The goal is to find which of 8 crystals of space group P-4m2 has a density of states at the Fermi level of 0.083 states/eV per atom, within 0.020 states/eV per atom. The density of states at the Fermi level is calculated with PBE in VASP, one candidate at a time. The table below lists the mean nearest-neighbour distance of each candidate. These values come from earlier calculations.

| candidate | mean nearest-neighbour distance (Å) |
|---|---|
| LiMg2In2Ni3 | 2.6961 |
| LiMg2In2Ir3 | 2.7535 |
| LiMg2In2Pd3 | 2.7996 |
| Al2PN | 2.0737 |
| BiVO4 | 2.0431 |
| HfTiTe4 | 2.8616 |
| Si3C | 2.0683 |
| LiMg2Sc3In2 | 3.0290 |

Earlier results for crystals of space group P-4m2 show a trend. Those with a larger mean nearest-neighbour distance mostly have a higher density of states at the Fermi level. We use this to guide the choice.

The search begins with LiMg2In2Pd3. Its density of states at the Fermi level is 0.338 states/eV per atom.

The last result is above the target. So I looked for a smaller mean nearest-neighbour distance. Al2PN has a mean nearest-neighbour distance of 2.0737 Å and gives 0.088 states/eV per atom.

This crystal meets the target. No further candidates need to be checked.